# A target work function among films that contain magnesium

The question here is which of 13 films that contain magnesium has a work function of 3.772 eV, within 0.060 eV. We calculate the work function for one candidate at a time, using PBE in VASP.

We start from results that are already available. Earlier calculations give the following values of mean nearest-neighbour distance for the candidates.

| candidate | crystal structure | film | mean nearest-neighbour distance (Å) |
|---|---|---|---|
| Mg2Sc3Ag5(110) | – | 12 Å, Mg at the surface | 2.90 |
| MgCd2O3(10-10) | P-3m1 | 11.2 Å | 2.16 |
| La9Mg2In(111) | – | 9 Å, Mg at the surface | 3.46 |
| MgInPd2(110) | – | 9 Å, In at the surface | 2.73 |
| MgCuSn(110) | half-Heusler | 6.6 Å | 2.67 |
| Mg2Cd(001) | Cmcm | 5.0 Å | 3.08 |
| Li2Mg2Cd(110) | – | 9 Å, Cd at the surface | 2.97 |
| CaLiMg2(110) | P4/mmm | 7.7 Å | 3.04 |
| Li2Mg2Sc(110) | – | 9 Å, Sc at the surface | 2.95 |
| Mg5Cd(010) | C2/m | 9.5 Å | 3.08 |
| Mg4CdAg5(110) | P4/mmm | 9.5 Å | 2.86 |
| MgPb(110) | P4/mmm | 10.4 Å | 3.23 |
| Li3Mg2(110) | – | 9 Å, Li at the surface | 2.92 |

In films that contain magnesium, as earlier results show, the work function mostly decreases as the mean nearest-neighbour distance becomes larger. This served as our guide in the search. Our first candidate, La9Mg2In(111), gives a work function of 3.001 eV. To bring the value up, we take CaLiMg2(110), which has a smaller mean nearest-neighbour distance (3.04 Å). This gives 3.076 eV. The result is below the target. We therefore pick MgInPd2(110), whose mean nearest-neighbour distance is smaller at 2.73 Å, and obtain 4.471 eV. The next candidate is chosen with a straight line through the last two results, which meets the target at a mean nearest-neighbour distance of about 2.89 Å. This is closest to Mg2Sc3Ag5(110) (2.90 Å), which gives 3.746 eV. This crystal therefore meets the requirement, which completes the search after four runs.